The target was a surface energy of 0.819 J/m², within 0.020 J/m², among 11 films with (11-20) faces. Each candidate was calculated separately with PBE+D3(BJ) in SIESTA 5.4.2.

Earlier calculations had already given the mean nearest-neighbour distance of every candidate. These values were as follows.

```
candidate        crystal structure    film  mean nearest-neighbour distance (Å)
AlInBiSb(11-20)                R3m   4.6 Å                                2.739
Ba2SO(11-20)                  R-3m   6.2 Å                                2.717
KCaCO3F(11-20)               P-6m2  12.7 Å                                1.781
Ag2BrCl(11-20)                R-3m   7.9 Å                                2.703
Al2PN(11-20)                   R3m   5.2 Å                                1.985
AlGaSbAs(11-20)               P3m1   8.4 Å                                2.521
LuCuIN(11-20)                 P3m1   7.4 Å                                2.147
Cd2SeS(11-20)                 P3m1   4.3 Å                                2.530
CdHgS2(11-20)                 P3m1   6.3 Å                                2.523
CdSe(11-20)               wurtzite   4.3 Å                                2.621
SrCaF4(11-20)                 R-3m   7.9 Å                                2.344
```

In earlier results for films with (11-20) faces, those with a larger mean nearest-neighbour distance had mostly shown a lower surface energy. The candidates were selected on this basis.

LuCuIN(11-20) was calculated first and gave 1.004 J/m². The result exceeded the target, and AlGaSbAs(11-20), whose mean nearest-neighbour distance was 2.521 Å, was chosen for its larger mean nearest-neighbour distance. It gave 0.651 J/m². A linear estimate through the last two results suggested a mean nearest-neighbour distance near 2.343 Å. The nearest remaining candidate, SrCaF4(11-20) at 2.344 Å, yielded 0.816 J/m². With this result, the crystal that had been sought was found after three runs.